The aim is to find the biaxial strain in the (001) plane at which SrTi2PbO6 (I-42m) has a minimum direct gap of 1.81 eV, within 0.01 eV. Method: vdW-DF-cx in SIESTA 5.4.2. All geometries come from an earlier relaxation with PBEsol. The search is limited to 0, +1.5, +3 and +4.5 %, as runs at other settings are not possible.

A run at 0 % yields 2.00 eV. Starting at the extreme setting left a value that is too high. Every remaining setting lies on one side. The next run uses +3 % and gives 1.82 eV. This meets the target of 1.81 eV within the tolerance, and the search ends after two runs.